**Finding the strain along [0001] under uniaxial stress at which AlBSbP (P3m1) reaches a target minimum direct gap**

We look for the strain along [0001] under uniaxial stress that brings the minimum direct gap of AlBSbP (P3m1) to 1.244 eV (tolerance 0.005 eV), using LDA in Elk. These calculations use structures relaxed earlier with PBEsol. Runs are possible only at 0, +0.8, +1.6 and +2.4 %.

A run at 0 % opens the search with 1.148 eV.

The first run sits at an end of the available range, and its value is too low. This leaves settings on one side only. The next run uses +0.8 % and gives 1.196 eV.

A straight line through the last two runs reaches the target near +1.60 %. The nearest available setting is +1.6 %, which gives 1.232 eV.

The last step helped but did not go far enough. We push on to +2.4 %, which gives 1.246 eV.

The value falls within the tolerance. No further run is needed.